### A search over the strain along [001] under uniaxial stress for a target volume per atom of Si2SnC (Fmm2)

At which strain along [001] under uniaxial stress does Si2SnC (Fmm2) attain a volume per atom of 18.78 Å³ within 0.02 Å³? I address this question with r2SCAN in GPAW 26.7.0. Calculations were feasible at -1, 0, +1 and +2 % and at no other setting.

I begin at 0 %, where I find 18.67 Å³.

At this point my result was too low. It is known that stretching a crystal usually gives it more volume, so the next setting I chose was +1 %, and it yielded 18.77 Å³. This is close enough to 18.78 Å³ to meet the tolerance, and I stopped there.